Target: a density of 7.169 g/cm³ for HfSiC2 (P-4m2), with a tolerance of 0.009 g/cm³. We vary the biaxial strain in the (001) plane and calculate each case with PW91 in VASP 6.6.1. The available runs are at -0.75, 0, +0.75 and +1.5 % only.

We start at 0 % and get 7.227 g/cm³. So far the result is too high. The physics helps here: stretching a crystal usually lowers its density. Following that, we run +0.75 % and obtain 7.168 g/cm³. That is inside the tolerance. No further runs are needed. Between the runs, a setting of about +0.737 % would hit 7.169 g/cm³ exactly.